The target was a volume per atom of 17.3 Å³, within 0.8 Å³. The candidates were 14 crystals of three elements. I calculated one at a time, with PBE in VASP 6.6.1.

Each candidate's mean atomic mass was already available:

| candidate | structure | mean atomic mass (u) |
|---|---|---|
| NbTlGe2 | P6_3mc | 111 |
| HfNiGe | P4/nmm | 103 |
| NbBO4 | I4_1/amd | 28 |
| AlB6P7 | R3m | 22 |
| NaCuO | P4/mmm | 34 |
| LaGa3Fe | P6_3/mmc | 81 |
| Sn3TeSe2 | P-3m1 | 107 |
| Al3InSb4 | P-43m | 85 |
| Si7Sn2C3 | Cm | 39 |
| V2As2P | C2/m | 57 |
| Tb11Mg9Ni4 | Cmmm | 92 |
| MnSiO4 | Cmmm | 25 |
| ZnPbTe2 | R-3m | 132 |
| Zn5Te2S3 | I-4m2 | 68 |

I chose by mean atomic mass. In earlier results for crystals of three elements, crystals with a higher mean atomic mass mostly have a larger volume per atom.

I started with Sn3TeSe2, which gave 29.3 Å³. The value was too high, so the next candidate needed a lower mean atomic mass. V2As2P has 57 u. Its result was 15.9 Å³. A straight line through the last two results puts the target at a mean atomic mass of about 62 u. Of those left, Zn5Te2S3 comes nearest, at 68 u. It gave 23.6 Å³. The search came up empty after three runs. For a target of 17.3 Å³, the results and the search rule say the mean atomic mass should lie between 57 u and 68 u. No untried candidate does. V2As2P was the closest, at 15.9 Å³.